At which biaxial strain in the (100) plane would the density of MnFe2 (Cmme) come to 8.531 g/cm³, within 0.009 g/cm³? We answered this with PBEsol runs in VASP. Only the settings 0, +0.8, +1.6 and +2.4 % were accessible to the calculations.

We started at 0 %, which gave 8.587 g/cm³.
+0.8 % came next and gave 8.531 g/cm³. It was chosen because the value had been too high and stretching a crystal usually lowers its density.
That result lay close enough to the target of 8.531 g/cm³, so no further runs were made.